Which of the crystals that contain indium has the mean nearest-neighbour distance we are after?

This example shows how to search 13 crystals that contain indium for a mean nearest-neighbour distance of 3.225 Å, to within 0.050 Å, by calculating the mean nearest-neighbour distance of one candidate at a time with PBE in VASP. For every candidate we already know the mean atomic mass, as shown in the following table.

| candidate | structure | mean atomic mass (u) |
|---|---|---|
| YAl4InN6 | Cm | 33 |
| AlGa6InAs8 | Pm | 72 |
| AlGaIn3As2P3 | Cm | 68 |
| BaZrIn3Sn3 | P4mm | 116 |
| InCd2N | Cmcm | 88 |
| Ga3InSb4 | R3m | 101 |
| InCd2C | Cmcm | 88 |
| Al3Ga2In3N8 | P3m1 | 42 |
| InCd3 | R-3m | 113 |
| In2CdSe4 | Aem2 | 94 |
| Sc2AlIn2N5 | R3m | 42 |
| CsZr2InO6 | P4/mmm | 53 |
| NaY2Zn8In | Pmm2 | 70 |

In earlier results for crystals that contain indium, the mean atomic mass and the mean nearest-neighbour distance mostly rise together, with a higher mean atomic mass going with a larger mean nearest-neighbour distance. This tells us which candidate to pick.

First, InCd2N: the calculation gives 2.473 Å.

The result is below the target, so the next candidate should have a higher mean atomic mass. We choose InCd3, with 113 u, and get 3.118 Å.

That is too low, so we pick a crystal with a higher mean atomic mass: BaZrIn3Sn3, whose mean atomic mass is 116 u. It gives 3.241 Å.

That falls within the tolerance, so the search among the crystals is complete.